### WMo3N4 (C2/m): setting the density by changing the strain along [010] under uniaxial stress

The target is a density of 11.298 g/cm³ for WMo3N4 (C2/m), with a tolerance of 0.020 g/cm³. The strain along [010] under uniaxial stress is varied, and each setting is calculated with PBEsol in VASP. Only the values -3, -1.5, 0, +1.5 and +3 % can be sampled in the calculations.

A first run at 0 % yields 11.128 g/cm³. The value so far is too low. We know that stretching a crystal usually lowers its density. The next run therefore used -1.5 %. It gave 11.213 g/cm³. The last two runs, joined by a straight line, point to about -3.0 %. At -3 %, the nearest available setting, the result is 11.298 g/cm³. The value is within the tolerance. No further runs are needed. The search took three runs.

The runs are collected in the table that follows, in the order they were carried out.

```
strain (%)  density (g/cm³)
0                    11.128
-1.5                 11.213
-3                   11.298
```